This brief searches 15 crystals that contain tin for an effective electron mass of 0.590 mₑ within 0.030 mₑ. Candidates are calculated one by one with PBE in VASP 6.6.1.

For each candidate, the band gap from earlier calculations is as follows.

```
candidate            band gap (eV)
Cs4Sn3PbI12 (Pm)               2.1
ZrSi2SnO8 (I-4m2)              2.6
Li2Cu2SnS4 (I-42m)             0.4
Sr3Ti2SnO9 (P4/mmm)            1.8
Cs4HfSnI12 (R-3m)              0.6
Mg2SiSnN4 (Pc)                 2.1
SrAl2SnO6 (R3)                 2.1
Ge3SnBi4O14 (R-3m)             2.4
KLiSnN2 (P-4m2)                0.5
Cs4SnPb3I12 (I4/m)             1.3
HfSn2Pb3O9 (Cmmm)              2.3
KSn2BiO6 (Amm2)                0.9
Si2SnCO8 (P3)                  2.6
Na4Zn2GeSnO8 (P-1)             1.7
CsKSnH6O6 (R3)                 3.4
```

In crystals that contain tin, as earlier results show, a larger effective electron mass mostly accompanies a larger band gap. The search uses this as a guide. Starting with KSn2BiO6, the calculated effective electron mass is 0.313 mₑ. That is too low. The next candidate has a larger band gap: Cs4Sn3PbI12 (2.1 eV), which gives 0.572 mₑ. This crystal is the one sought, and the search ends.